Among 15 crystals that contain lead, we look for a maximum zone-centre phonon frequency without LO shift of 327 cm⁻¹, within 30 cm⁻¹, and run PET-MAD-S 1.6 in UPET on one candidate at a time.

For every candidate, we know the mean atomic mass in advance, as the table shows.

| candidate | structure | mean atomic mass (u) |
|---|---|---|
| La3Pb7 | Cmmm | 186.71 |
| ScPb2PSe6 | Fm-3m | 96.42 |
| BePbTeC | I2_12_12_1 | 88.96 |
| PbTiO3 | cubic perovskite | 60.61 |
| GeSn2Pb | P3m1 | 129.31 |
| Au2GePbSe4 | I-4 | 123.71 |
| Sn4PbS5 | I4/mmm | 84.23 |
| MgPbSeS | Pmm2 | 85.63 |
| CdPbSe2 | R3m | 119.39 |
| Mg3PbF8 | Cmmm | 36.01 |
| La2Au2GePb | P3m1 | 158.60 |
| SiGe4Pb3 | P-43m | 117.53 |
| ZrPb3F10 | Pmmm | 64.49 |
| WPbO5 | Pc | 67.29 |
| VHgPb3P4 | P-43m | 110.78 |

Among crystals that contain lead, a higher mean atomic mass mostly goes with a lower maximum zone-centre phonon frequency without LO shift, according to earlier results. The search uses this to pick the next candidate.

We begin with GeSn2Pb, which gives 243 cm⁻¹. The value falls short, so we move to SiGe4Pb3, with a lower mean atomic mass of 117.53 u. It returns 329 cm⁻¹. The search therefore ends with this crystal after two runs.